Calculations with PBEsol in CP2K are used to find, among 9 films with (11-20) faces, a crystal with an ionisation energy of 3.4 eV, within 0.1 eV. The candidates are treated one at a time. Prior to these calculations, the crystal structures were relaxed with LDA.

The band gap of each candidate is known from earlier calculations and is listed in the following table.

```
candidate,crystal structure,film,band gap (eV)
YScAlN3(11-20),P3m1,4.7 Å,0.6
Al2Ga2As3P(11-20),R3m,9.8 Å,0.7
Al3GaAsP3(11-20),R3m,3.9 Å,2.0
AlGa4P5(11-20),R3m,7.6 Å,1.1
LiNbO3(11-20),R3c,5.1 Å,3.6
InGaZnO4(11-20),R3m,4.9 Å,1.1
InBP2(11-20),R3m,3.6 Å,1.2
Pb3TeSeS(11-20),P3m1,4.3 Å,1.5
Sr2CaF6(11-20),P-3m1,3.9 Å,6.1
```

In selecting candidates, use is made of the observation, based on earlier results for films with (11-20) faces, that a larger band gap is mostly associated with a higher ionisation energy. As the first candidate, Pb3TeSeS(11-20) is calculated, yielding an ionisation energy of 4.7 eV. Since the result exceeds the target, the next candidate is chosen with a smaller band gap. This is YScAlN3(11-20), with a band gap of 0.6 eV, and its calculation yields 3.4 eV. As this value is within the tolerance of the target, the search is concluded, and this crystal is the one sought.